We seek the share of C replaced by B at which SnC (zinc blende) has a lattice parameter a of 5.097 Å, to within 0.003 Å, and determine it with PBE calculations in VASP 6.6.1. Calculations are available only at the following settings: 0, 6.25, 12.5 and 25 %.

The first run, at 25 %, gives 5.161 Å. A value that is too high at the very edge of the range leaves only one side to search. Of the settings on that side, 12.5 % comes next. It gives 5.129 Å. The last two runs, joined by a straight line, point to roughly 0.0 %. At 0 %, the nearest available setting, the result is 5.098 Å. The result meets the target of 5.097 Å within the tolerance, which ends the search after three runs.